At which strain along [010] under uniaxial stress does the density of Ta2O5 (Cmmm) come to 7.366 g/cm³, within 0.004 g/cm³? The question was answered with SevenNet-0 calculations carried out in SevenNet. Runs are available at -1.5, -0.75, 0, +0.75 and +1.5 % and at no other settings, which means the setting in question can only be one of these.

The first run, at +0.75 %, gives 7.388 g/cm³. It is known that stretching a crystal usually lowers its density. With the current value too high, this pointed the search toward +1.5 %, and the run there gave 7.367 g/cm³. The result is within the tolerance of the target, which concludes the search.